### Choice of the biaxial strain in the (001) plane for a given volume per atom of Al2GaInS5O (P1)

We search for the biaxial strain in the (001) plane that brings the volume per atom of Al2GaInS5O (P1) to 20.386 Å³ ± 0.080 Å³. All runs use SevenNet-l3i5 in SevenNet. Runs are possible only at -3, -1.5, 0, +1.5 and +3 %.

A first calculation at 0 % yields 19.597 Å³.
So far the value is too low. We know that stretching a crystal usually gives it more volume. The search therefore moves to +3 % and obtains 20.442 Å³.
The target is met within the tolerance, and the search is complete.